Calculations with PET-MAD-S 1.6 in UPET are used to find, among 10 crystals of four elements, a crystal with a longitudinal speed of sound of 2.42 km/s, within 0.10 km/s. The candidates are treated one at a time.

For each candidate, the mean nearest-neighbour distance has been determined in previous calculations, as summarised in the table below.

| candidate | mean nearest-neighbour distance (Å) |
|---|---|
| CuAg2AsSe4 (Ama2) | 2.43 |
| CuAg5As2S8 (C2) | 2.32 |
| Hf2WCN2 (P3m1) | 2.23 |
| Nb2W2CN3 (P3m1) | 2.18 |
| Cd2HgSeS2 (Imm2) | 2.57 |
| Sc2AlGaN4 (Imm2) | 2.08 |
| Ba2LaTaO6 (Fm-3m) | 2.24 |
| BaCaW2O8 (I-4) | 1.92 |
| Cs2TiWI6 (P-3m1) | 3.04 |
| Ta4VCN4 (Cm) | 2.17 |

The choice of candidates draws on earlier results for crystals of four elements, which indicate that a larger mean nearest-neighbour distance mostly goes together with a lower longitudinal speed of sound.

The first candidate is Sc2AlGaN4, with a longitudinal speed of sound of 9.19 km/s. Since the result exceeds the target, the next candidate is chosen with a larger mean nearest-neighbour distance. This is Cs2TiWI6, with a mean nearest-neighbour distance of 3.04 Å, and its calculation yields 2.42 km/s. This crystal is therefore the one that was sought, and the search ends after two runs.